The question is at which share of Ca replaced by Zn the Debye temperature of CaO (rock salt) reaches 585.07 K, within 9.00 K. Calculations with PBEsol in VASP answer it. No runs can be made at settings other than 0, 25, 50, 75 and 100 %.

At 25 %, the first run gives 624.93 K.

The result lies above the target. The direction of change is not yet known. A second run follows at 50 %. It gives 588.43 K. This lies within the tolerance. The search ends after two runs.